# Tuning the band gap of GaN (wurtzite) by biaxial strain in the (11-20) plane

For GaN (wurtzite), I need the biaxial strain in the (11-20) plane that brings the band gap to 2.6 eV, within 0.1 eV. The runs use HSE06@PBE in GPAW 26.7.0. Structural relaxation was done separately, with PBEsol. The available settings are -1.5, 0, +1.5 and +3 %, and nothing in between.

At 0 % the result is 3.2 eV. That is above the target. I cannot yet tell the direction, so I run +3 % as well. Result: 2.6 eV. That is within the tolerance, so I stop here.